## Film height of Sb2Te2S (single layer) as a function of biaxial strain in its plane

Target: a film height of 6.991 Å ± 0.008 Å for Sb2Te2S (single layer), by adjusting the biaxial strain in its plane. Calculations: PBEsol, Quantum ESPRESSO. Runs are only possible at the settings -0.75, 0, +0.75 and +1.5 %.

We start at 0 % and obtain 7.099 Å. The result lies above the target. To find the direction, a second run at +0.75 % follows, giving 7.044 Å. From a linear estimate the target lies at about +1.47 %. Running at the nearest setting, +1.5 %, yields 6.987 Å. That is close enough to the target of 6.991 Å, and no further runs are needed.